# The minimum direct gap of WMoTe4 (P-3m1) as a function of biaxial strain in the (0001) plane

The question is which biaxial strain in the (0001) plane gives WMoTe4 (P-3m1) a minimum direct gap of 1.044 eV, within 0.010 eV. Runs at several settings with rev-vdW-DF2 in VASP 6.6.1 answer it. For reference, the available settings are -1.5, -0.75, 0, +0.75 and +1.5 %, and no others.

The first run, at 0 %, gives 0.915 eV. That lies too low. To see how the value responds, a second run follows at +1.5 %, giving 0.800 eV. A linear estimate based on the two most recent runs points to about -1.68 %. Running at the nearest setting, -1.5 %, gives 1.044 eV. With this, the target of 1.044 eV is reached within the tolerance, and no further runs are needed.